The task is to find, among 8 crystals of space group C2/m, a crystal whose density of states near the Fermi level is 0.13 states/eV per atom within 0.02 states/eV per atom. Each candidate is calculated in turn with PBEsol, using GPAW 26.7.0. Before these calculations were made, each structure was relaxed using r2SCAN.

The known mean atomic masses of the candidates are these.

| candidate | mean atomic mass (u) |
|---|---|
| Ta3Mo4 | 132.4 |
| Ta4VC5 | 83.5 |
| Ti3Mo4 | 75.3 |
| Al6Cu2Rh | 43.5 |
| WP2 | 81.9 |
| Ge3C | 57.5 |
| Nb3Mo4 | 94.6 |
| Nb2S5 | 49.4 |

In earlier results for crystals of space group C2/m, those with a higher mean atomic mass have mostly had a higher density of states near the Fermi level, so we choose candidates with this in mind.

1. Starting with Ti3Mo4, the calculation gives 1.12 states/eV per atom.
2. Since the value is too high, we choose Nb2S5, with a lower mean atomic mass of 49.4 u, and obtain 0.12 states/eV per atom.

With this result we have found the crystal sought, and the search ends.